The thickness of a film with (010) faces required for a chosen mean nearest-neighbour distance in FeSb2 (Pnnm)

At which thickness of a film with (010) faces does the mean nearest-neighbour distance of FeSb2 (Pnnm) come to 2.5180 Å, to within 0.0010 Å? We answer this question with SevenNet-0 calculations in SevenNet 0.13.0. Runs may be carried out at 6.4, 9.6, 12.9 and 16.1 Å, and at no other settings.

A first calculation at 16.1 Å gives a value of 2.5472 Å. The first run was made at the extreme setting, and the value obtained is too high. Only settings on one side remain, so 9.6 Å is taken next. It gives 2.5325 Å. The last step went in the right direction but not far enough, so we go further, to 6.4 Å. This gives 2.5186 Å. This agrees with the target within the tolerance, and the search concludes.